Find, among 14 films that contain antimony, one with an electron affinity of 3.945 eV within 0.050 eV. Each candidate is calculated in turn with r2SCAN in VASP. A separate method, PBEsol, was used to relax the structures first.

Below, band gap for each candidate, taken from earlier calculations.

```
candidate         crystal structure                     film  band gap (eV)
BiSb(11-20)                     R3m                   13.3 Å          0.316
Al3SbAsP(010)                    Cm                    6.1 Å          0.396
B2SbAs(11-20)                   R3m                    7.1 Å          0.540
Mg4Sb2O(001)                 I4/mmm                   21.6 Å          0.147
CdSb(001)                      Pbca                    4.3 Å          1.136
GaSb(110)               zinc blende                   17.3 Å          0.676
SrCuSb(11-20)              P6_3/mmc                    4.5 Å          1.325
GeSb2Se4(11-20)                R-3m                    3.8 Å          1.481
Al5SbAs4(100)                 I-4m2                    8.2 Å          1.014
KSbF6(001)                    Fm-3m                    4.5 Å          6.340
GaIn4Sb5(100)                  Imm2                    4.6 Å          1.270
Rh4SbAs3Te4(001)                  –  12 Å, Sb at the surface          0.306
Al4GaSb5(100)                  Imm2                    8.7 Å          0.901
ZnSnSb2(110)                  I-42d                    8.9 Å          0.179
```

Guide: in earlier results for films that contain antimony, the electron affinity is mostly smaller where the band gap is larger.

The first candidate is SrCuSb(11-20), with an electron affinity of 2.623 eV. This is too low, so a crystal with a smaller band gap comes next: Mg4Sb2O(001), with a band gap of 0.147 eV. It gives 4.220 eV. Linear estimate from the last two results: a band gap of about 0.350 eV. The closest remaining candidate is BiSb(11-20), at 0.316 eV. It gives 4.244 eV. BiSb(11-20) goes the wrong way, contrary to the rule of thumb. So band gap is not the whole story. We go on. Since the value is too high, CdSb(001) follows, its band gap being larger at 1.136 eV. It yields 3.434 eV. The last two results, on a straight line, meet the target at a band gap of about 0.619 eV. Nearest among those left: GaSb(110), 0.676 eV, giving 3.974 eV. This is the one looked for. It agrees with 3.945 eV within the tolerance.